At which strain along [001] under uniaxial stress does the minimum direct gap of Ba2TaBiO6 (Pmm2) reach 3.847 eV, within 0.004 eV? Calculations with GLLB-SC in GPAW 26.7.0 answer this. All structures were first relaxed with PBE. The calculations here used those structures. The available settings are 0, +1, +2 and +3 %. No others can be used.

At 0 %, the first run yields 3.823 eV.

The search started from an extreme setting. That run gave a value that was too low. All remaining settings therefore lie on one side. The next choice was +1 %, which gave 3.848 eV.

The result lies within the tolerance. No further runs are needed.